# Band gap of MnTe (I-4m2) as a function of pressure

Problem: find the pressure at which the band gap of MnTe (I-4m2) reaches 1.08 eV within 0.02 eV. The band gap is calculated with PBEsol in CP2K. The set of permitted settings is restricted to 0, 1.5, 3 and 6 GPa.

The first run, at 0 GPa, gives 1.19 eV. With 3 GPa, the next run gives 1.01 eV. This setting was chosen because the first run, made at the outermost available setting, gave a value above the target, which leaves settings on one side only. A straight line through the two most recent runs puts the target at roughly 1.8 GPa. The next run uses 1.5 GPa, the closest possible setting, and yields 1.09 eV. With this result the target of 1.08 eV is reached within the tolerance, and the search stops.